This report follows a search among 8 crystals of space group P-4m2. The target is a basal-plane phonon-limited electron mobility at 300 K of 613 cm²/(V s) within 30 cm²/(V s), and we calculate each candidate with r2SCAN in VASP 6.6.1. Mobilities combine HSE06 bands (VASP) with GGA electron–phonon couplings (Quantum ESPRESSO).

Earlier calculations give the band gap for each candidate, as the table lists.

\begin{tabular}{lr}
\hline
candidate & band gap (eV) \\
\hline
AlAgSe2 & 1.305 \\
Al2CS & 0.799 \\
Si7Ge & 0.733 \\
AlAgS2 & 2.089 \\
MgCdTe2 & 1.992 \\
Mg2TeSe & 2.534 \\
MgGeP2 & 0.572 \\
AlAgTe2 & 1.056 \\
\hline
\end{tabular}

The search relies on earlier results for crystals of space group P-4m2, in which a larger band gap mostly comes with a lower basal-plane phonon-limited electron mobility at 300 K.

First we calculate MgGeP2 and obtain 982 cm²/(V s). We are above the target and move to a larger band gap: AlAgSe2, at 1.305 eV, yields 619 cm²/(V s). With this result the crystal matches 613 cm²/(V s), and the search stops after two runs.